### Pressure as a means of setting the Drude plasma energy of Au (fcc)

The question addressed here is what pressure gives Au (fcc) a Drude plasma energy of 9.046 eV, within 0.020 eV. It is answered by a sequence of PBEsol calculations in Quantum ESPRESSO 7.5. Calculations are available only at the following settings: 0, 4, 8, 12 and 16 GPa.

The initial setting is 16 GPa, and the corresponding result is 9.275 eV. At the extreme setting used first, the value was too high. This leaves only the settings on one side to be tried. The run at 12 GPa gives 9.195 eV. A straight line through the last two runs reaches the target at about 4.5 GPa. The nearest available setting is 4 GPa, which gives 9.033 eV. This is close enough to the target of 9.046 eV to satisfy the tolerance. The search therefore ends, having required three runs.

For reference, all runs are summarised below in chronological order.

| pressure (GPa) | Drude plasma energy (eV) |
|---|---|
| 16 | 9.275 |
| 12 | 9.195 |
| 4 | 9.033 |